Using VASP with GAM, we searched for the biaxial strain in the (001) plane that brought the density of In2Ge2O7 (C2/m) to 5.354 g/cm³, within a tolerance of 0.005 g/cm³. Only the settings 0, +0.5, +1 and +1.5 % were available for the calculations.

The search began at +1.5 %, which gave 5.342 g/cm³. The value obtained so far was too low. Since stretching a crystal usually lowers its density, the search moved to +0.5 %, which gave 5.395 g/cm³.

Because the target lay between the results at +0.5 % and +1.5 %, the search continued at +1 %, which gave 5.369 g/cm³. No setting satisfied the tolerance. The target of 5.354 g/cm³ fell between the results for +1 % and +1.5 %, which are neighbours among the available settings. +1.5 % gave the nearest value, 5.342 g/cm³. A straight-line interpolation between the two results reached the target at about +1.28 %.